## Finding the strain along [110] under uniaxial stress that gives Hf2TiSiO8 (I-4m2) a chosen uniaxial stress

The task here is to find the strain along [110] under uniaxial stress at which the uniaxial stress of Hf2TiSiO8 (I-4m2) comes to −1.880 GPa, within 0.300 GPa. We answer it by calculation with PBEsol in GPAW. For this question the available settings are -2.4, -1.2, +1.2 and +2.4 %, and the answer must be drawn from among them.

Starting at +1.2 %, we find 1.740 GPa. It helps here to recall that more stretching needs more tensile stress. The value obtained so far is too high, so the next run uses −1.2 %, on the side this indicates, and yields −1.712 GPa. This lies within the tolerance of the target, so the search ends after two runs.